We search among 10 crystals that contain strontium for a crystal with a formation energy of −1.55 eV/atom, within 0.07 eV/atom. We calculate the formation energy for one candidate at a time with HSE06 in VASP. For every candidate, the mean atomic mass is already known and appears in the table below.

```
candidate	structure	mean atomic mass (u)
SrMg2AsP	P3m1	48.43
SrNiO3	P6_3mc	38.86
Sr2VAlO6	Fm-3m	34.92
Sr2ScRuO6	C2/m	41.73
SrCaTi2O6	I-42m	31.94
BaSrSnO4	Cmc2_1	58.24
BaSrO2	P4/mmm	64.24
Sr2ZnCu2S2O2	I4/mmm	51.54
Sr2AgAuO4	C2/m	68.01
SrBi2S6	P-31m	77.55
```

Among crystals that contain strontium, earlier results indicate that the mean atomic mass and the formation energy mostly rise together, with a higher mean atomic mass pointing to a higher formation energy. This guides the search.

1. BaSrSnO4 comes first, with a calculated formation energy of −2.45 eV/atom.
2. The result lies below the target, which points to SrBi2S6 with its higher mean atomic mass of 77.55 u. It yields −0.26 eV/atom.
3. A straight line through the last two results puts the target at a mean atomic mass of about 66.18 u. Of the remaining candidates, Sr2AgAuO4 comes closest (68.01 u) and gives −1.54 eV/atom.

This crystal fulfils the criterion, which concludes the search.